The 10 crystals of space group P31m that contain nitrogen considered here are calculated one at a time with PBEsol in the unnamed code, until one gives a band gap of 2.137 eV within 0.090 eV.

The following table gives, for each candidate, the volume per atom as found in earlier calculations.

| candidate | volume per atom (Å³) |
|---|---|
| In6PN5 | 16.83 |
| AlGa3In2N6 | 12.47 |
| B6PN5 | 6.78 |
| ZrTi2Zn3N6 | 10.99 |
| Al6PN5 | 11.72 |
| Sc6AsN5 | 15.44 |
| AlIn2B3N6 | 9.61 |
| Ga6PN5 | 12.58 |
| Sc3Al3GaB5N12 | 9.38 |
| B6AsN5 | 7.00 |

Earlier results for crystals of space group P31m that contain nitrogen show that those with a larger volume per atom mostly have a smaller band gap. This guides the choice of candidate. The first candidate is B6PN5, with a band gap of 3.405 eV. The value lies above the target, so ZrTi2Zn3N6, whose volume per atom of 10.99 Å³ is larger, is calculated next, giving 1.377 eV. Linear estimation from the last two results points to a volume per atom near 9.41 Å³. Sc3Al3GaB5N12, whose volume per atom is 9.38 Å³, is the closest left, and it gives 2.124 eV. This crystal meets the target within the tolerance and is the one sought, found after three runs.